## Biaxial strain in the (001) plane and the strain normal to the plane of Mn3Al (I4/mmm)

The target was a strain normal to the plane of 1.7 %, within 0.3 %, for Mn3Al (I4/mmm), to be reached by choosing the biaxial strain in the (001) plane. The calculations were done with PET-OMat-S in UPET. The settings open to the runs were limited to -2, -1, +1 and +2 %.

The first run, at -2 %, gave 2.6 %. The value so far was too high. Since a crystal that is stretched in a plane usually gets thinner across it, the next run used -1 %, which gave 1.5 %.

Since this lay within the tolerance, the search was complete. By interpolation between the runs, the value would be exactly 1.7 % at about -1.18 %.